Screening point defects in crystals that contain barium for a target change in volume per atom

The search covers 11 point defects in crystals that contain barium. For each candidate, VASP calculates the change in volume per atom with HSE06. The target is 10.66 %, with a tolerance of 0.60 %. For each candidate, the distance to the site's neighbours is already known from earlier calculations. The table shows these values.

```
candidate   crystal structure                      defect  mean distance to neighbours (Å)
Ba2MgAs2               Cmc2_1  Cs-doped, cell of 30 atoms                           3.5091
BaTiO3                    R3m                      25% Si                           2.0872
Ba5Ta4O15               P-3m1  As-doped, cell of 24 atoms                           2.6008
Ba3Nb2O8                 R-3m                     12.5% S                           2.3207
BaB6                    Pm-3m  Ca-doped, cell of 56 atoms                           3.1076
BaSnO3       cubic perovskite                     16.7% S                           2.4578
Ba3SrTa2O9             P6_3/m  Se-doped, cell of 30 atoms                           2.7967
BaSi2                  P4_332  Sn-doped, cell of 48 atoms                           2.6434
Ba3V2O8                  R-3m                     12.5% P                           2.2582
BaMgF4                 Cmc2_1                    12.5% Cl                           2.4503
BaTe                CsCl type  Br-doped, cell of 32 atoms                           3.7094
```

Earlier results cover point defects in crystals that contain barium. They show that a larger distance to the site's neighbours mostly comes with a smaller change in volume per atom. The workflow uses this to pick candidates. The first candidate is Ba3V2O8 with 12.5% P. Its change in volume per atom comes out as 16.21 %. This result is too high. The next candidate therefore has a larger distance to the site's neighbours. It is Sn-doped BaSi2, with a distance to the site's neighbours of 2.6434 Å. Its result is 1.34 %. The last two results define a straight line in distance to the site's neighbours. This line meets the target near 2.4020 Å. BaMgF4 with 12.5% Cl is nearest to that, at 2.4503 Å, and gives 13.84 %. Fitting a straight line to the last two results gives a distance to the site's neighbours of about 2.4994 Å. Of the candidates left, BaSnO3 with 16.7% S is closest, with 2.4578 Å. It yields 12.26 %. The value is too high. As-doped Ba5Ta4O15 is calculated next, because its distance to the site's neighbours of 2.6008 Å is larger. The result is 10.15 %. The sought crystal has been found. No further candidates are checked.